# Looking through crystals that contain nickel for the maximum atomic spin moment we are after

We have 11 crystals that contain nickel. We want one with a maximum atomic spin moment of 2.8 μB, give or take 0.1 μB. Each candidate is calculated separately with rSCAN in GPAW 26.7.0. Before these calculations, the crystal structures had been relaxed. The method for that was PBEsol.

The table below lists the density of states near the Fermi level for each candidate. These values come from earlier calculations.

```
candidate,DOS within 0.2 eV of the Fermi level (states/eV per atom)
CoNiPtRu (Pmmm),0.6
Fe2Ni (Cmme),0.7
NiCu (P3m1),1.0
VNiSi (half-Heusler),1.1
NiPt3 (Cu3Au type),1.3
FeCoNiPt (Pmmm),0.5
NiO (zinc blende),0.7
Li2TiNiS4 (P2/m),0.1
FeNiPt2 (P4/mmm),0.6
Ni2Pd (CdI2 type),1.2
FeNi3 (Cu3Au type),0.6
```

For crystals that contain nickel, a higher density of states near the Fermi level mostly goes with a smaller maximum atomic spin moment. That is what earlier results show. So it guides which candidate we pick.

1. Take FeNiPt2 first. It gives 3.4 μB.
2. Above target. We go to Fe2Ni, with its higher density of states near the Fermi level of 0.7 states/eV per atom, and get 2.8 μB.

That is close enough to the target. This crystal is the one, and it took two runs to find.